I want to know at which biaxial strain in the (11-20) plane the in-plane stress of Hf3Sn3N8 (R-3m) comes to −7.545 GPa, within 0.700 GPa. To find out, I run PBE calculations in CP2K 2026.2. The settings at which I am able to carry out runs are -2, -1, +1 and +2 %.

I begin at +2 %, which gives 6.869 GPa.

My result is too high at this point. Since more stretching needs more tensile stress, the next setting should be −1 %. It gives −3.759 GPa.

A straight line through the last two runs reaches the target at about −2.1 %. The nearest setting available is −2 %, which gives −7.660 GPa.

This result, −7.660 GPa at −2 %, is within the tolerance, so the search ends after three runs.